Our task is to find, among 9 crystals of space group Pmn2_1, a crystal whose volume per atom equals 13.5 Å³ within 0.5 Å³. Calculations with MACE-MPA-0 in MACE 0.3.16 are carried out for one candidate at a time. The table below gives the mean atomic mass of every candidate, which is known beforehand.

| candidate | mean atomic mass (u) |
|---|---|
| LuHO2 | 51.99 |
| PtIrSi2 | 110.87 |
| ZrSiO4 | 30.55 |
| AgAuPdSn | 132.49 |
| NiPtSi2 | 77.49 |
| Mn2PtRuP2 | 78.00 |
| Al3Ga3As4P2 | 54.31 |
| Pb2SeS | 131.36 |
| InPt2As | 144.98 |

For crystals of space group Pmn2_1, earlier results indicate that the volume per atom is mostly larger where the mean atomic mass is higher. The choice of candidate is guided accordingly. We begin with ZrSiO4, for which the calculation gives 10.5 Å³. As the result is too low, we proceed to LuHO2, whose mean atomic mass of 51.99 u is higher. The calculation gives 10.8 Å³. Since the value is too low, the next candidate should have a higher mean atomic mass. We choose NiPtSi2 (77.49 u), which gives 13.8 Å³. The result matches the target of 13.5 Å³ within the tolerance, so this is the crystal we were looking for.